# Target volume per atom search in crystals that contain oxygen

This search goes through 14 crystals that contain oxygen, calculating the volume per atom of each in turn with MACE-MPA-0+D3(BJ) in MACE 0.3.16, until one reaches 10.576 Å³ within 0.200 Å³. The table below lists the mean atomic mass of each candidate, which is already known.

\begin{tabular}{lrr}
\hline
candidate & structure & mean atomic mass (u) \\
\hline
AlGaIn2O6 & P-3m1 & 42 \\
Sr3MgNb2O9 & P-3m1 & 41 \\
La2MnCdO6 & R-3 & 54 \\
Li2ZrO3 & C2/c & 26 \\
TiGeO4 & P-42\_1m & 31 \\
BaTiSnPbO6 & I-4 & 61 \\
LiLaO2 & P4/mmm & 44 \\
Ca2TaBiO6 & P2\_1/c & 57 \\
SrCd2O3 & Immm & 60 \\
InCu7O4 & P2/m & 52 \\
BaCaCu4O4 & I-4m2 & 50 \\
Ce3SnO8 & C2/m & 56 \\
ScGaIn2O6 & R3 & 44 \\
Bi2SI2O & P-4m2 & 120 \\
\hline
\end{tabular}

Earlier results for crystals that contain oxygen show that those with a higher mean atomic mass mostly have a larger volume per atom. This guides the choice. For Bi2SI2O, the first candidate, the volume per atom is 27.136 Å³. Since the result exceeds the target, TiGeO4 follows, with a lower mean atomic mass of 31 u, and yields 9.965 Å³. Linear estimate: a mean atomic mass near 34 u. The closest remaining candidate is Sr3MgNb2O9 at 41 u, which yields 13.056 Å³. Between 31 u and 41 u is where the mean atomic mass of the wanted crystal should lie, judging by the results so far and the rule used for the search. No untried candidate lies in that range, so the search ends without a result. The closest value, 9.965 Å³, belongs to TiGeO4.